Which of 10 crystals of four elements has a minimum direct gap of 1.212 eV, within 0.100 eV? Calculations with LDA in GPAW, one candidate at a time, can find out. Before these calculations, the crystal structures had been relaxed with PBEsol. Already on hand for all candidates is the mean atomic mass, given below.

```
candidate     structure  mean atomic mass (u)
Ti4GeSnO12           C2                 31.93
Sr3Nb4Pb3S16       C2/m                 68.04
ZnBeHgTe3          P3m1                109.63
Zr2HfTiO8            Pm                 44.73
Al2GaAs2P          P3m1                 50.75
Mg2Zn2Te3Se          Pm                 80.14
BaTi2SnO6        P4/mmm                 44.78
MgBeCd2Se4         Pmm2                 71.75
BaCaHf2O6            Pm                 63.04
YScAl2O6          Fm-3m                 28.38
```

For crystals of four elements, earlier calculations suggest that the minimum direct gap is mostly smaller when the mean atomic mass is higher. The choice of candidates follows that trend. To begin, YScAl2O6 is calculated. Its minimum direct gap is 1.723 eV. Above the target, then. Next in line is Zr2HfTiO8, chosen for its higher mean atomic mass of 44.73 u, and it gives 3.025 eV. Against expectation, Zr2HfTiO8 lands further from the target. Clearly mean atomic mass alone does not decide the outcome, and the search continues. Since the value is above the target, Mg2Zn2Te3Se follows, its mean atomic mass of 80.14 u being higher. It returns 0.648 eV. A linear estimate aims at a mean atomic mass of about 71.74 u, and MgBeCd2Se4, at 71.75 u, is the nearest candidate remaining. It gives 1.263 eV. This crystal fits, and the search ends here.